A target work function among films that contain oxygen

Using PBEsol in the unnamed code, we work through 13 films that contain oxygen, one at a time, in search of a work function of 4.68 eV within 0.10 eV. Earlier calculations give the mean nearest-neighbour distance of each candidate, as the following table lists.

```json
[
  {"candidate": "RuWO4(010)", "crystal structure": "Cmmm", "film": "6.8 Å", "mean nearest-neighbour distance (Å)": 1.94},
  {"candidate": "Ba2CoAg2Se2O2(100)", "crystal structure": "I4/mmm", "film": "4.0 Å", "mean nearest-neighbour distance (Å)": 2.34},
  {"candidate": "La2Co2Se2O3(100)", "crystal structure": "I4/mmm", "film": "6.0 Å", "mean nearest-neighbour distance (Å)": 2.19},
  {"candidate": "TiNbO4(100)", "crystal structure": "Cmmm", "film": "13.2 Å", "mean nearest-neighbour distance (Å)": 1.91},
  {"candidate": "CoAgO2(11-20)", "crystal structure": "P6_3/mmc", "film": "4.3 Å", "mean nearest-neighbour distance (Å)": 1.88},
  {"candidate": "Ca2CuO3(100)", "crystal structure": "Immm", "film": "6.5 Å", "mean nearest-neighbour distance (Å)": 1.98},
  {"candidate": "Na2LiNi3O6(001)", "crystal structure": "P-1", "film": "18.6 Å", "mean nearest-neighbour distance (Å)": 1.96},
  {"candidate": "V4SeO7(110)", "crystal structure": "–", "film": "13 Å, Se at the surface", "mean nearest-neighbour distance (Å)": 1.91},
  {"candidate": "Li2VO2F(100)", "crystal structure": "C2/m", "film": "8.8 Å", "mean nearest-neighbour distance (Å)": 1.91},
  {"candidate": "Mg3Zn2O5(100)", "crystal structure": "C2/m", "film": "12.9 Å", "mean nearest-neighbour distance (Å)": 2.01},
  {"candidate": "BiFeO3(11-20)", "crystal structure": "R3c", "film": "5.5 Å", "mean nearest-neighbour distance (Å)": 1.93},
  {"candidate": "Ba2MoO4(001)", "crystal structure": "I4/mmm", "film": "20.2 Å", "mean nearest-neighbour distance (Å)": 2.21},
  {"candidate": "CrCo2Pd3O6(010)", "crystal structure": "C2/m", "film": "4.3 Å", "mean nearest-neighbour distance (Å)": 1.88}
]
```

The choice follows a trend from earlier results for films that contain oxygen: where the mean nearest-neighbour distance is larger, the work function is mostly smaller.

The first candidate is Ba2MoO4(001), and its work function comes out as 1.03 eV.

The value falls short of the target, so we move to CoAgO2(11-20), whose mean nearest-neighbour distance of 1.88 Å is smaller. It gives 4.63 eV.

With this value within the tolerance, the search has found its crystal after two runs.